We want to find the share of B replaced by Al that brings the band gap of BN (single layer) to 3.328 eV, give or take 0.080 eV, using PBEsol in GPAW. Runs can be done at 0, 33.3, 66.7 and 100 %, but not at any setting in between or beyond.

We start at 100 % and get 2.965 eV.
Starting at one end of the range gave a value below what we want. From here the search can only go one way, so we try 66.7 %. The result is 3.304 eV.
This lies within the tolerance, and we stop here after two runs.